**Picking one crystal from crystals that contain zirconium by its formation energy**

Using PBEsol in VASP, candidates from 9 crystals that contain zirconium are calculated in turn to find a formation energy of −1.67 eV/atom, within 0.10 eV/atom. Earlier calculations give the mean nearest-neighbour distance of every candidate:

\begin{tabular}{lr}
\hline
candidate & mean nearest-neighbour distance (Å) \\
\hline
BaSrZrHfO6 (Cm) & 2.180 \\
ZrPtP2 (P4/nmm) & 2.608 \\
ZrPdPb2 (P4/nmm) & 2.924 \\
Zr4Ge3Sn (P3m1) & 2.694 \\
ZrHf3CN3 (Pm) & 2.257 \\
Zr5HfN6 (P2/m) & 2.256 \\
Zr2InAu2 (P4/mbm) & 2.787 \\
BaSrZrSnO6 (P4/nmm) & 2.223 \\
ZrNiSiGe (Pm) & 2.451 \\
\hline
\end{tabular}

Guide for the choice: in earlier results for crystals that contain zirconium, mean nearest-neighbour distance and formation energy mostly rise together, a larger mean nearest-neighbour distance with a higher formation energy.

1. The first candidate is ZrPdPb2. Its formation energy comes out as −0.30 eV/atom.
2. That is too high, so the next candidate should have a smaller mean nearest-neighbour distance: Zr4Ge3Sn, with 2.694 Å, which gives −0.14 eV/atom.
3. Zr4Ge3Sn breaks the rule of thumb: its result lies further from the target. The mean nearest-neighbour distance does not settle everything, and the search continues. Since the value is too high, Zr5HfN6 is tried next for its smaller mean nearest-neighbour distance of 2.256 Å. It gives −1.98 eV/atom.
4. A straight line through the last two results puts the target at a mean nearest-neighbour distance of about 2.330 Å. Of those left, ZrHf3CN3 comes nearest (2.257 Å) and gives −1.67 eV/atom.

This is the crystal sought, and the search ends.